The question was which of 13 crystals of space group P1 reaches a band gap of 2.83 eV within 0.10 eV, and we answered it by calculating one candidate at a time with PBEsol in VASP.

The volume per atom of every candidate is available from earlier calculations and is collected here.

```
candidate       volume per atom (Å³)
La8Se7SO4                     23.548
ZnCu2SnSe3S                   21.846
Al3InP2O10                    10.313
AlGa7C2O8                     13.513
Si10Ge5C                      19.314
LuScSiGeO7                    12.440
CdHg5Te6                      29.981
V2SbAsO8                      11.629
Mg3Ti2ZnSi2O12                10.882
Ga12BiSb2As3P6                22.926
Mg7Zn2CdSe4S6                 23.327
Nb4AsP3O16                    12.992
Al5SbAs2P2                    22.989
```

For crystals of space group P1, earlier results show a smaller band gap mostly where the volume per atom is larger, so this trend guides the search. We started with Al5SbAs2P2, which gives 1.14 eV. Too low, so a smaller volume per atom was needed next. AlGa7C2O8, with a volume per atom of 13.513 Å³, yields 2.87 eV. The target, 2.83 eV, is thus matched within the tolerance, and the search ends with this crystal after two runs.